## Choice of biaxial strain in the (001) plane to reach a specified band gap for Cd4SeS3 (Cm)

For Cd4SeS3 (Cm), the biaxial strain in the (001) plane is sought at which the band gap equals 0.758 eV within 0.006 eV. The search uses PBE+D3(BJ) as implemented in GPAW 26.7.0. Each structure had already been relaxed with PBE, and these calculations were performed on the resulting geometries. The set of permitted settings is limited to -4.5, -3, -1.5 and 0 %, and any run must use one of these.

Run one is made at 0 % and gives 0.874 eV. Next is -3 %, which gives 0.819 eV. It was chosen because the first run, at an extreme of the range, gave a value above the target, so only one side of the range was left to search.

The step helped but fell short, and so -4.5 %, beyond it, is tried next. It gives 0.762 eV. With this the target of 0.758 eV is met to within tolerance, and no further runs are needed.

A summary of the runs, in the order in which they were undertaken, is given in the following table.

```
strain (%)	band gap (eV)
0	0.874
-3	0.819
-4.5	0.762
```